Looking for the biaxial strain in its plane that gives ZnCd2Cl6 (single layer) a minimum direct gap of 4.07 eV (within 0.01 eV). Using LDA in GPAW. We can compute at 0, +1.2, +2.4 and +3.6 % and at no other settings.

First calculation at +3.6 % gives 3.95 eV. Too low at the first run, which sat at the edge of the settings. So we can only go one way. The next run uses +1.2 %. Result: 4.04 eV. A line through the last two points hits the target near +0.4 %. Closest option is 0 %. Got 4.07 eV. That is within the tolerance. We stop here.